Picking a crystal by its electron affinity from among films with (110) faces

Which of 8 films with (110) faces has an electron affinity of 2.30 eV, within 0.10 eV? I calculated the electron affinity with r2SCAN in GPAW 26.7.0, one candidate at a time. Here is the band gap of each candidate, as found in earlier calculations.

| candidate | crystal structure | film | band gap (eV) |
|---|---|---|---|
| ZrSnS4(110) | Imma | 5.1 Å | 1.592 |
| HgS(110) | zinc blende | 4.2 Å | 1.484 |
| NaBr(110) | rock salt | 4.2 Å | 4.653 |
| CaSe(110) | rock salt | 10.4 Å | 2.122 |
| SnC(110) | zinc blende | 5.3 Å, H-capped | 2.588 |
| ZnO(110) | zinc blende | 9.7 Å | 1.540 |
| Li2S(110) | antifluorite | 6.0 Å | 3.646 |
| NbN(110) | I4_1md | 5.1 Å | 0.259 |

Earlier results for films with (110) faces show that those with a larger band gap mostly have a smaller electron affinity, and I used this to guide my choice. First up is ZrSnS4(110), with an electron affinity of 4.66 eV. That is too high, so next comes a crystal with a larger band gap: NaBr(110), with 4.653 eV. It gives 1.82 eV. Drawing a straight line through the last two results, I expect the target near a band gap of 4.136 eV. The closest candidate left is Li2S(110), at 3.646 eV, which gives 1.91 eV. The value is too low, so the next candidate has a smaller band gap: SnC(110), at 2.588 eV, giving 2.24 eV. This crystal fits the target of 2.30 eV, and I stopped there after four runs.